Which of 10 crystals that contain aluminium has a bulk modulus of 92 GPa, within 7 GPa? The bulk modulus is calculated for one candidate at a time, with rev-vdW-DF2 in CP2K.

Earlier calculations give the volume per atom of each candidate. The table below lists them.

| candidate | volume per atom (Å³) |
|---|---|
| Al2Cu (antifluorite) | 16.130 |
| AlNi (CsCl type) | 11.978 |
| Mg2AlIn (P2/m) | 22.338 |
| Al3SbAs2 (Imm2) | 25.597 |
| AlIr (CsCl type) | 13.627 |
| Sc2AlN3 (P-3m1) | 10.387 |
| TiAlC2 (P4/mmm) | 9.999 |
| YAl2 (cubic Laves) | 20.262 |
| CaAl2 (cubic Laves) | 21.364 |
| Al2TeSe (R3m) | 28.443 |

For crystals that contain aluminium, earlier results link a larger volume per atom with a lower bulk modulus in most cases. The choice of the next candidate followed this rule. The first candidate is Mg2AlIn. Its bulk modulus is 42 GPa. This is too low. A crystal with a smaller volume per atom is next. This is YAl2, with a volume per atom of 20.262 Å³. It gives 80 GPa. This lies below the target. A smaller volume per atom is needed. AlIr has 13.627 Å³ and gives 230 GPa. This lies above the target. A larger volume per atom is needed. Al2Cu has 16.130 Å³ and gives 94 GPa. This crystal is therefore the one sought.